**Screening films with (010) faces that contain silicon by work function**

Among 13 films with (010) faces that contain silicon, I looked for one with a work function of 4.450 eV, within 0.050 eV, calculating one at a time with PBEsol in GPAW.

The table below collects the mean nearest-neighbour distance of the candidates from earlier calculations.

| candidate | crystal structure | film | mean nearest-neighbour distance (Å) |
|---|---|---|---|
| SiGeC(010) | Imm2 | 6.8 Å | 2.00 |
| TiNbSi2(010) | Cmmm | 4.5 Å | 2.57 |
| NiSi(010) | Pmmn | 4.9 Å | 2.30 |
| Si3Ge3SnC(010) | Cm | 5.8 Å | 2.18 |
| ZrPtSi2(010) | Pmn2_1 | 11.5 Å | 2.51 |
| CoNiSiGe(010) | Pmc2_1 | 5.8 Å | 2.25 |
| Ni2Pd2Si3Ge(010) | – | 11 Å, Ge at the surface | 2.36 |
| NiPdSi2(010) | P2_1/m | 10.2 Å | 2.29 |
| Si2Ge3C(010) | Cm | 5.4 Å | 2.08 |
| TiSiGe(010) | Fdd2 | 8.6 Å | 2.57 |
| HfNiSiGe(010) | P2_1/m | 3.7 Å | 2.38 |
| VMo2Si5Ge(010) | Cm | 9.0 Å | 2.54 |
| TiSi(010) | Cmmm | 8.2 Å | 2.63 |

To choose, I relied on what earlier results show for films with (010) faces that contain silicon: where the mean nearest-neighbour distance is larger, the work function is mostly smaller. I started with Si2Ge3C(010), which gave 4.929 eV. That is too high, so the next candidate needed a larger mean nearest-neighbour distance: NiPdSi2(010), with 2.29 Å. It gave 4.836 eV. To bring the value down, I chose ZrPtSi2(010), with a larger mean nearest-neighbour distance of 2.51 Å, and it gave 3.669 eV. The last two results, joined by a straight line, point to a mean nearest-neighbour distance of about 2.36 Å. Among those left, Ni2Pd2Si3Ge(010) is closest with 2.36 Å. Its result was 4.667 eV. Going by a straight line through the last two results, a mean nearest-neighbour distance of about 2.39 Å should hit the target. That made HfNiSiGe(010), with 2.38 Å, the next choice, and it gave 4.527 eV. Unfortunately, the search ended without finding it. What the results and the search rule point to is a mean nearest-neighbour distance between 2.38 Å and 2.51 Å, and there is no untested candidate left in that range. The closest value was that of HfNiSiGe(010), at 4.527 eV.